Setting the change in volume per atom of WMoO5 (I4mm) through the pressure

Here is the question. At which pressure does the change in volume per atom of WMoO5 (I4mm) reach −25.539 %, within 1.000 %? We answer it with PET-OMAD-S calculations in UPET. The catch is that runs exist for 5, 10, 15 and 20 GPa and for nothing in between.

First try: 10 GPa. That gives −8.717 %. We are above the target. To learn which way to move, we run at 15 GPa. The result is −12.368 %. Still short of the target, though moving the right way. At 20 GPa we get −25.020 %. That is close enough to the target. The search took three runs.